The question is which biaxial strain in the (0001) plane gives NaLiS2 (P3m1) a mean nearest-neighbour distance of 2.450 Å, within 0.001 Å. It was answered by calculations with PBEsol+D3 in SIESTA. Calculations are available only at the following settings: 0, +0.5, +1 and +1.5 %.

At 0 %, the starting point, the result is 2.445 Å.

The value so far is too low. Since stretching a crystal usually moves its atoms apart, the next setting to try is +1 %, which gives 2.455 Å.

A straight-line estimate through the last two runs lands at about +0.50 %. Since +0.5 % is the nearest available setting, that was run next, giving 2.450 Å.

That is close enough to the target of 2.450 Å, and the search ends.

All runs mentioned so far are collected in the following table, in the order they were carried out.

| strain (%) | mean nearest-neighbour distance (Å) |
|---|---|
| 0 | 2.445 |
| 1 | 2.455 |
| 0.5 | 2.450 |